# Searching sheets that contain oxygen for a wanted electron affinity

The task is to find a crystal among 11 sheets that contain oxygen whose electron affinity is 6.02 eV. A deviation of 0.20 eV is allowed. We calculate one candidate after another with PBE+D3(BJ) in GPAW 26.7.0. Previous calculations provide the band gap for all candidates. They are listed in the following table.

```
candidate	form	band gap (eV)
ZrP2H2O6	2 layers	4.33
TeO2	single layer	2.56
SI2O6	2 layers	2.00
AlOF	3 layers	5.58
AsPO4	3 layers	4.08
NiO2	4 layers	0.92
ZrV2H2O6	2 layers	2.67
ZrMo2O8	3 layers	3.12
AlClO	3 layers	5.80
SbBrO	2 layers	1.61
ZnSn2O3	single layer	2.29
```

For sheets that contain oxygen, earlier results link two properties. A larger band gap mostly comes with a smaller electron affinity. We pick candidates with this in mind.

First comes AlClO. The calculated electron affinity is 2.06 eV. We are below the target. Next is ZnSn2O3, with a smaller band gap of 2.29 eV. Its result is 2.92 eV. This is too low. So we pick a crystal with a smaller band gap: NiO2, with 0.92 eV. It gives 7.01 eV. The last two results give a linear estimate. The target should lie at a band gap of about 1.25 eV. Among those left, SbBrO is closest at 1.61 eV. It yields 5.01 eV. The search ends here without a match. Based on the results so far and the rule that guided the search, the wanted crystal should have a band gap between 0.92 eV and 1.61 eV. None of the untried candidates has a band gap in that range. The closest result was that of NiO2, with 7.01 eV. The search took four runs in total.